### Screening crystals that contain indium for a target band gap

The aim is to find which of 10 crystals that contain indium has a band gap of 0.5 eV, within 0.1 eV. The band gap is calculated with rev-vdW-DF2 in VASP, one candidate at a time.

For each candidate, the formation energy has been computed before. The following table lists these values.

```
candidate  structure  formation energy (eV/atom)
BeIn2SiC2      P-6m2                      0.4375
AlIn3B2N6         Cm                     -0.2420
GaInS2         P-6m2                     -0.6468
Ga7InSe8          Cm                     -0.5460
In2TeSe          R3m                     -0.3690
InAgBrCl        Amm2                     -0.6706
InPbS           R-3m                     -0.2380
GaInTeSe         R3m                     -0.3996
In8SeS7          R3m                     -0.5793
NaInBrCl        Amm2                     -1.3282
```

Earlier results for crystals that contain indium show that those with a higher formation energy mostly have a smaller band gap. This trend guides the choice of the next candidate.

1. For BeIn2SiC2, the first candidate, the result is 0.0 eV.
2. The value is below the target. The next candidate therefore has a lower formation energy: InPbS, at -0.2380 eV/atom, gives 0.0 eV.
3. Since the last result is too low, Ga7InSe8 is chosen next for its lower formation energy of -0.5460 eV/atom. The calculation gives 0.5 eV.

This is the crystal the search was looking for, so no further candidates need to be checked.